Target: an elastic constant C44 of 70.6 GPa, within 2.0 GPa. The candidates are 12 crystals of space group P-62m. Their elastic constant C44 is calculated one by one with SevenNet-0 in SevenNet 0.13.0.

For each candidate, the mean nearest-neighbour distance is known from previous calculations. The table collects these values.

```
candidate    mean nearest-neighbour distance (Å)
ZrNiSn                                     2.698
HfRhSi                                     2.582
Zr3Cu4Pb2                                  2.614
CaAgP                                      2.771
Zr3Co3Si2Ge                                2.537
YCdPd                                      2.899
Zr10Al3As3                                 2.791
Lu3Sc5Te                                   3.110
Ta3V7Ge6                                   2.533
Mg2SnF6                                    2.075
Hf3Co3Si2Ge                                2.514
TaC                                        2.135
```

Earlier results for crystals of space group P-62m show a trend. Those with a larger mean nearest-neighbour distance mostly have a lower elastic constant C44. This guides the choice. The rule applies only to crystals of space group P-62m.

The search starts with CaAgP. The result is 20.7 GPa. The value falls short. A smaller mean nearest-neighbour distance should help. TaC has 2.135 Å and gives 95.1 GPa. That is too high. The next candidate has a larger mean nearest-neighbour distance. It is Hf3Co3Si2Ge, with a mean nearest-neighbour distance of 2.514 Å. It gives 71.7 GPa. That is the crystal looked for. No further candidates are needed.